## Setting the biaxial strain in the (0001) plane to reach a chosen volume per atom in Al3AsP2 (P3m1)

The task is to set the biaxial strain in the (0001) plane so that the volume per atom of Al3AsP2 (P3m1) is 22.01 Å³, give or take 0.04 Å³. We use SCAN calculations in GPAW. Only the following settings are possible for the runs: 0, +0.8, +1.6 and +2.4 %.

We begin with a run at 0 %. It gives 21.23 Å³. The value so far is too low. We know that stretching a crystal usually gives it more volume. So the next run used +1.6 %. It gave 21.74 Å³. We draw a straight line through the last two results. It meets the target at about +2.45 %. So we run at +2.4 %, the closest available setting, and get 22.00 Å³. This is within the tolerance of the target, so the search ends.

Table of all runs, in the order they were carried out:

| strain (%) | volume per atom (Å³) |
|---|---|
| 0 | 21.23 |
| 1.6 | 21.74 |
| 2.4 | 22.00 |